Which of these 14 crystals of three elements comes to a phonon-limited resistivity at 300 K of 27.8 μΩ cm, within 1.0 μΩ cm? Each is calculated in turn with PBEsol using the unnamed code. The candidates and their Fermi velocities, as found in earlier calculations, are these:

| candidate | mean Fermi velocity (×10⁵ m/s) |
|---|---|
| TaAlIr2 (P4/mmm) | 7.126 |
| PdIrO2 (R-3m) | 3.238 |
| VWN2 (Imm2) | 4.090 |
| NiIrRu2 (P3m1) | 3.948 |
| Ti2CuW (P4/mmm) | 3.319 |
| Sc2PSe (R-3m) | 5.749 |
| Hf2GaC (R-3m) | 6.103 |
| TiGa2Ag (P4/mmm) | 4.870 |
| AgAuSn2 (P-3m1) | 10.492 |
| ZrHfB2 (P4/mmm) | 6.616 |
| Zr2TiIn (P4/mmm) | 2.935 |
| TiAl2Ir (I-4m2) | 4.396 |
| TaSiGe (I4mm) | 7.890 |
| NbAlC2 (R-3m) | 6.794 |

Earlier results for crystals of three elements show that those with a higher Fermi velocity mostly have a lower phonon-limited resistivity at 300 K. This guides the choice among the candidates. The first candidate is ZrHfB2, with a phonon-limited resistivity at 300 K of 9.6 μΩ cm. This is too low, so a crystal with a lower Fermi velocity is next: Ti2CuW, with 3.319 ×10⁵ m/s. It gives 27.3 μΩ cm. That settles the search: this crystal is the one wanted.